The search covers 10 films with (001) faces that contain oxygen. For each candidate, CP2K calculates the electron affinity with PBE. The target is 7.08 eV, with a tolerance of 0.10 eV. The table below gives the known band gap of each candidate. The values are taken from earlier calculations.

<table>
<tr><th>candidate</th><th>crystal structure</th><th>film</th><th>band gap (eV)</th></tr>
<tr><td>SiGeO4(001)</td><td>P2_1</td><td>7.1 Å</td><td>2.7</td></tr>
<tr><td>ZnO(001)</td><td>rock salt</td><td>10.7 Å</td><td>0.6</td></tr>
<tr><td>AlBiO3(001)</td><td>C2/m</td><td>13.5 Å</td><td>1.6</td></tr>
<tr><td>ZnWO4(001)</td><td>P2/c</td><td>10.0 Å</td><td>3.3</td></tr>
<tr><td>CO2(001)</td><td>P4_12_12</td><td>12.7 Å</td><td>5.6</td></tr>
<tr><td>Zr2Hf3O10(001)</td><td>–</td><td>8 Å, Zr at the surface</td><td>3.0</td></tr>
<tr><td>GeSnO4(001)</td><td>P2_1/c</td><td>9.9 Å</td><td>0.6</td></tr>
<tr><td>TiWO4(001)</td><td>P2/c</td><td>4.9 Å</td><td>0.9</td></tr>
<tr><td>MgHf2O5(001)</td><td>Cmcm</td><td>15.7 Å</td><td>3.8</td></tr>
<tr><td>ScInO3(001)</td><td>C2/m</td><td>13.3 Å</td><td>2.5</td></tr>
</table>

Earlier results cover films with (001) faces that contain oxygen. They show that a larger band gap mostly comes with a smaller electron affinity. The workflow uses this to pick candidates.

The search starts with ZnWO4(001). The result is 4.47 eV. The target is higher than this result. The next choice is GeSnO4(001), whose band gap is smaller, at 0.6 eV. It gives 7.09 eV. The target of 7.08 eV is met by this crystal. The search stops after two runs.